**Finding the biaxial strain in the (10-10) plane that gives In2SbAs (R3m) the wanted in-plane stress**

At what biaxial strain in the (10-10) plane does the in-plane stress of In2SbAs (R3m) come to -1.390 GPa, within 0.100 GPa? This is settled by calculations with VASP using PBEsol. It should be kept in mind that the available settings are limited to -1.5, -0.75, +0.75 and +1.5 %.

A calculation at +1.5 % provides the starting value of 1.255 GPa. The result so far was too high, and since more stretching needs more tensile stress, the next run used -0.75 %, which gave -0.657 GPa.

On a linear estimate the target lies at about -1.61 %, and at -1.5 %, the nearest setting available, one obtains -1.341 GPa. This value is within the tolerance of the target, so no further runs were needed, and the search was complete after three runs.